This section records a search among 13 crystals that contain calcium for one with a minimum direct gap of 9.6 eV, within 0.2 eV. Each candidate was calculated in turn with HSE03 in VASP. The structures used here were relaxed beforehand with PBEsol.

The table below gives the known mean atomic mass of every candidate.

```
candidate                  mean atomic mass (u)
CaMg2Bi2 (P-3m1)                          101.3
SrCaZr2O6 (Fm-3m)                          40.6
BaCaTi2O6 (Fm-3m)                          36.9
CaTiO3 (cubic perovskite)                  27.2
CaTaSbO6 (F-43m)                           48.8
Ca2ScTaO6 (P4/mmm)                         40.2
SrCaTi2O6 (P4mm)                           31.9
Ca3PbO (Pm-3m)                             68.7
Ca3BiN (Pm-3m)                             68.6
SrCaSn2O6 (Fm-3m)                          46.1
SrCaHf2O6 (Fm-3m)                          58.1
CaF2 (fluorite)                            26.0
Ca2Zn2SeS3 (P3m1)                          48.3
```

I relied on a trend seen in earlier results for crystals that contain calcium: where the mean atomic mass is higher, the minimum direct gap mostly falls.

1. I started with Ca3BiN, which gives 0.8 eV.
2. Since the result is too low, the next candidate has a lower mean atomic mass. I chose CaF2 (26.0 u), which gives 9.5 eV.

This crystal meets the target of 9.6 eV, and I ended the search here.